**Finding the pressure that gives PbSe (rock salt) a chosen maximum zone-centre phonon frequency without LO shift**

The task was to set the pressure so that PbSe (rock salt) had a maximum zone-centre phonon frequency without LO shift of 50.6 cm⁻¹, within 3.0 cm⁻¹. Calculations with PET-OMAD-S in UPET answered it. The answer had to come from runs at 0, 2, 4, 6 and 8 GPa. Those were the only settings allowed.

A first run at 2 GPa came out at 67.7 cm⁻¹. This was too high. With one run only, the direction was unknown. A run at 0 GPa gave 50.3 cm⁻¹. The result was close enough to the target of 50.6 cm⁻¹. The search ended after two runs.